Which of the crystals of space group P-3m1 that contain palladium has the wanted elastic constant C33?

Which of 12 crystals of space group P-3m1 that contain palladium has an elastic constant C33 of 282 GPa, within 8 GPa? I calculate the elastic constant C33 with PET-OMat-S in UPET 0.3.1, one candidate at a time. The following table lists the formation energy for every candidate, as known from earlier calculations.

| candidate | formation energy (eV/atom) |
|---|---|
| Fe3Pd | 0.0811 |
| Au3Pd4Sn2 | -0.0459 |
| Al2PdSi2 | -0.0739 |
| Ni3PdSi2 | -0.5010 |
| Co3Pd | 0.0715 |
| Ni3Pd | 0.0972 |
| TiPdTe4 | -0.4868 |
| NiPd | 0.0789 |
| TiAl2Pd3 | -0.7699 |
| Co2PdSi6 | -0.3790 |
| Co6Pd | 0.0480 |
| Ni6Cu2PdSn3 | -0.1689 |

Earlier results on crystals of space group P-3m1 that contain palladium link a higher formation energy to a higher elastic constant C33 in most cases, and I rely on that when picking candidates.

I begin the search with Al2PdSi2 and obtain an elastic constant C33 of 113 GPa. The result lies below the target. Next I take Ni3Pd, with a higher formation energy of 0.0972 eV/atom, and obtain 306 GPa. Fitting a straight line through the two latest results, I estimate a formation energy of about 0.0759 eV/atom. No remaining crystal is closer than NiPd, with 0.0789 eV/atom, which gives 280 GPa. This is the crystal I was looking for, so the search ends here.